### Finding the share of Ta replaced by V that gives TaB (Cmcm) the wanted lattice parameter b

We seek the share of Ta replaced by V at which TaB (Cmcm) attains a lattice parameter b of 3.013 Å to within 0.010 Å, determining it through PET-MAD-S 1.6 calculations in UPET 0.3.1. It should be kept in mind that the available settings are limited to 0, 25, 50, 75 and 100 %.

The first run, at 50 %, gives 3.065 Å.

This value is too high, and since a single run cannot show which direction to take, a second run is made at 100 %, giving 2.964 Å.

A straight line through the last two runs reaches the target at about 76 %, and the nearest available setting, 75 %, gives 3.015 Å.

The result is therefore close enough to the target, and the search concluded after three runs.